## Mo4Te3Se5 (Pm): adjusting biaxial strain in the (001) plane to reach a given volume per atom

The question is which biaxial strain in the (001) plane gives Mo4Te3Se5 (Pm) a volume per atom of 22.604 Å³, allowing a deviation of 0.020 Å³. I answer it with the unnamed plane-wave code, at the r2SCAN+D3(BJ)-ATM level. Only the settings -1.5, -1, -0.5 and 0 % are open to calculation.

A first calculation at 0 % yields 22.766 Å³. I next try −0.5 %, because the current value is too high and stretching a crystal usually gives it more volume. The run gives 22.599 Å³. With this value inside the tolerance, the search is complete after two runs.